The question is which of 10 crystals of space group P-6m2 reaches a Young's modulus of 373.37 GPa, to within 20.00 GPa. Each candidate is calculated in turn using PET-OMAD-S in UPET 0.3.1.

The formation energy of each candidate is known from earlier calculations and is listed in the table below.

| candidate | formation energy (eV/atom) |
|---|---|
| Ti3MoN4 | −1.50 |
| W3Mo5N8 | −0.52 |
| Hf3MoN4 | −1.49 |
| HfRuWC | −0.28 |
| Zr3MoN4 | −1.52 |
| Li5Hg | −0.10 |
| ZrTaN2 | −1.65 |
| Al2CuAg | −0.10 |
| MgMoN2 | −0.61 |
| LuMg6Hf | 0.08 |

Among crystals of space group P-6m2, a higher formation energy has mostly come with a lower Young's modulus in earlier results. The search used this to decide which candidate to try.

For the first candidate, Zr3MoN4, the result is 322.16 GPa. This is too low, so a crystal with a lower formation energy is next: ZrTaN2, whose formation energy is −1.65 eV/atom. It gives 383.37 GPa. The search stopped here, since this crystal gives the required value within the tolerance.